Among 12 crystals that contain germanium, the crystal with a minimum direct gap of 2.63 eV, within 0.10 eV, was searched for by calculating candidates individually with r2SCAN in VASP.

The mean atomic mass, which is already known for every candidate, is listed below.

```
candidate             mean atomic mass (u)
GeSnO4 (I-4m2)                       42.56
Si4GeSn3 (P-43m)                     67.64
Si3GeSeN4O (P1)                      30.79
ZrHf2GeO8 (P2/m)                     54.07
Si2GeSnO8 (C2/m)                     31.29
Mg2GeSn2O8 (C2/m)                    37.43
Si7GeC8 (R3m)                        22.83
GeAs2Te2S2 (Cm)                      77.40
Mg2Ge (antifluorite)                 40.41
WGeO5 (I4mm)                         48.07
SrGe2PbO6 (Fm-3m)                    53.61
MgCu2GeSe2S2 (C2)                    55.76
```

The selection relied on a trend seen in earlier results for crystals that contain germanium, in which a higher mean atomic mass usually accompanies a smaller minimum direct gap. We began with Si7GeC8, for which the minimum direct gap was calculated to be 3.20 eV. With the result above the target, the search moved to Si3GeSeN4O, whose mean atomic mass is higher at 30.79 u, and obtained 4.25 eV. The result for Si3GeSeN4O moved away from the target, contrary to the rule of thumb, which indicates that the mean atomic mass is not the only factor. The search was nevertheless continued. To lower the value, a candidate with a higher mean atomic mass was selected. WGeO5, with 48.07 u, gave 2.64 eV. As the value lies within the tolerance, this is the crystal sought, found after three runs.